A search of crystals that contain germanium for a given band gap

The question in this section is which of 11 crystals that contain germanium has a band gap of 5.25 eV, to within 0.10 eV. The band gap was calculated one candidate at a time with HSE06 in VASP 6.6.1. The mean nearest-neighbour distance of each candidate is already known from earlier calculations and is listed in the table below.

\begin{tabular}{lr}
\hline
candidate & mean nearest-neighbour distance (Å) \\
\hline
Sr6GeO8 (Fm-3m) & 2.2665 \\
Ge4Te3Se (Cm) & 2.7085 \\
ZnGeSbP (I2\_12\_12\_1) & 2.4512 \\
Nb2Co2SiGe (P-4m2) & 2.4189 \\
SrGe2PbO6 (R-3m) & 2.0639 \\
TiPdGe (half-Heusler) & 2.5559 \\
MgGeSb2 (I-42d) & 2.6919 \\
Cs2Ge2O3 (R-3m) & 2.2521 \\
Ba6GeO8 (Fm-3m) & 2.3562 \\
SrGeTeO6 (P312) & 1.9744 \\
GeSe2 (P3\_121) & 2.3738 \\
\hline
\end{tabular}

Previous results indicate that, for crystals that contain germanium, those with a larger mean nearest-neighbour distance tend to have a smaller band gap. I used this to select the candidates.

The search started with SrGe2PbO6, giving a band gap of 1.49 eV. The result falls short of the target, so SrGeTeO6 was chosen for its smaller mean nearest-neighbour distance (1.9744 Å). It gives 5.24 eV. This is close enough to 5.25 eV to meet the tolerance, so this crystal is the one that was wanted.